## Finding the pressure that gives HfSiO4 (I4_1md) a chosen mean nearest-neighbour distance

This search looks for the pressure that gives HfSiO4 (I4_1md) a mean nearest-neighbour distance of 1.7789 Å, to within 0.0020 Å. Each run is an r2SCAN calculation in VASP. The possible settings are 0, 5, 10, 15 and 20 GPa. Values between them were not calculated.

At 0 GPa, the first result is 1.8036 Å.
So far the value was too high. The search moved to 10 GPa because pressure usually brings the atoms closer together. This run gave 1.7865 Å.
By a linear estimate, the target lies at about 14.4 GPa. The run is made at 15 GPa, the nearest possible setting. It yields 1.7786 Å.
The value is within the tolerance of the target, so the search stopped.